The target is a maximum zone-centre phonon frequency without LO shift of 114.86 cm⁻¹ ± 9.00 cm⁻¹. Among 10 crystals that contain gold, candidates are calculated one by one using r2SCAN (VASP 6.6.1). The mean nearest-neighbour distance of the candidates, known from previous calculations, is listed below.

| candidate | structure | mean nearest-neighbour distance (Å) |
|---|---|---|
| Au3AsS3 | R3m | 2.28 |
| Ag3Au | Cu3Au type | 2.91 |
| CdAgAuSiSe4 | I-4 | 2.43 |
| LaAu | Cmcm | 3.16 |
| Au3Si | Fm-3m | 2.82 |
| MgAlAu | half-Heusler | 2.68 |
| AuCl | wurtzite | 2.32 |
| Au3Sn | Fm-3m | 2.93 |
| Ca2AuAs | Heusler | 3.13 |
| RbAu3Se2 | P-3m1 | 2.67 |

Among crystals that contain gold, previous calculations indicate that those with a larger mean nearest-neighbour distance mostly have a lower maximum zone-centre phonon frequency without LO shift, which is used to select the next candidate. The first calculation, for CdAgAuSiSe4, yields 397.05 cm⁻¹. This is above the target, so the next candidate has a larger mean nearest-neighbour distance: LaAu, with a mean nearest-neighbour distance of 3.16 Å. It gives 120.60 cm⁻¹. This is the crystal that was sought, and the search ends.